The question is at which share of N replaced by As the lattice parameter a of GaN (wurtzite) comes to 3.856 Å to within 0.040 Å. It is answered by calculations with r2SCAN in the unnamed code. The protocol allows calculations at 0, 33.3, 50, 83.3 and 100 % and at no intermediate or further settings.

At 0 % the first result is 3.183 Å. Since the result at the extreme setting was already too low, the search continues on the one remaining side with 33.3 %, which gives 3.446 Å. Drawing a straight line through the two latest results puts the target near 85 %, so the next run is at 83.3 %. It gives 3.854 Å. That lies within the tolerance, and no further runs are needed.